### Choosing one of the films that contain indium by its surface energy

Among 10 films that contain indium, I searched for the one whose surface energy is 0.270 J/m², with a tolerance of 0.040 J/m². I calculated the surface energy for each candidate in turn using SevenNet-0 in SevenNet 0.13.0.

The table below lists the mean nearest-neighbour distance of each candidate, taken from earlier calculations.

```
candidate         crystal structure   film  mean nearest-neighbour distance (Å)
In3As2P(100)                   Imm2  6.4 Å                                 2.60
GaIn4Bi3As2(100)              I-4m2  4.6 Å                                 2.72
ScAl2InO6(010)               P2_1/c  7.7 Å                                 1.81
InN(10-10)                 wurtzite  6.1 Å                                 2.09
In5AsP2N2(100)                I-4m2  5.9 Å                                 2.33
AlGaIn2N4(11-20)               P3m1  6.7 Å                                 1.96
In3Sb2As(11-20)               P-3m1  8.2 Å                                 2.86
In3AsPN(100)                   Imm2  8.0 Å                                 2.37
In2SbP(11-20)                   R3m  8.7 Å                                 2.65
YInN2(100)                   P4/nmm  8.6 Å                                 2.29
```

Since earlier results for films that contain indium show that a larger mean nearest-neighbour distance mostly means a lower surface energy, I used the mean nearest-neighbour distance to decide where to look next. My first calculation was for In2SbP(11-20), with a result of 0.322 J/m². Because the result was too high, I looked for a larger mean nearest-neighbour distance and chose GaIn4Bi3As2(100) at 2.72 Å. I got 0.267 J/m². This crystal is the one I was looking for, so the search ended there.